Among 11 crystals of four elements, one with a transverse speed of sound of 1.61 km/s to within 0.10 km/s is sought. Each candidate in turn is calculated with SevenNet-0 in SevenNet. For each candidate the mean nearest-neighbour distance is already known from earlier work of this kind and appears in the table that follows.

| candidate | structure | mean nearest-neighbour distance (Å) |
|---|---|---|
| GdY3Al4O12 | Pm | 1.99 |
| Ba2TaAlO6 | Fm-3m | 2.17 |
| Al2CuPtRu2 | P4mm | 2.55 |
| BaCuAgO2 | C2/c | 2.06 |
| Zn2CdSnO4 | Pm | 2.06 |
| GaIn4Sb3As2 | Cm | 2.69 |
| Zn2Cd2SeS3 | R3m | 2.46 |
| Mg2ZnCd3Se6 | P2/m | 2.64 |
| SrCaPd8Sn4 | I422 | 2.79 |
| Sc2AlInO6 | P-6m2 | 2.02 |
| Zn2SiGeN4 | Pc | 1.86 |

Previous results for crystals of four elements show mean nearest-neighbour distance and transverse speed of sound mostly moving in opposite directions, those with a larger mean nearest-neighbour distance having a lower transverse speed of sound. This guides the selection.

The calculation for the first candidate, Al2CuPtRu2, yields 1.90 km/s. The value exceeds the target, so the search moves to a larger mean nearest-neighbour distance, taking Mg2ZnCd3Se6 (2.64 Å). Its result is 1.81 km/s. Since the value is too high, GaIn4Sb3As2 is chosen next for its larger mean nearest-neighbour distance of 2.69 Å. It yields 1.60 km/s. The value matches 1.61 km/s within the tolerance, so this is the crystal sought.